Reaching a target band gap in GaInP2 (P3m1) by varying the share of Ga replaced by Al

We want the share of Ga replaced by Al at which GaInP2 (P3m1) has a band gap of 1.52 eV. A deviation of up to 0.04 eV is acceptable. The calculations use PBEsol in VASP. Only the settings 0, 25, 50, 75 and 100 % are open to us.

At 25 %, the first run yields 0.84 eV. We are below the target. To learn the direction, a second run is needed. At 75 % it gives 1.26 eV. The last step went the right way but not far enough. So the next run is at 100 %, further on. It gives 1.52 eV. The result is close enough to 1.52 eV. The search is complete after three runs.

For reference, the next table gathers all of these runs in the order in which they were done.

\begin{tabular}{lr}
\hline
share replaced (\%) & band gap (eV) \\
\hline
25 & 0.84 \\
75 & 1.26 \\
100 & 1.52 \\
\hline
\end{tabular}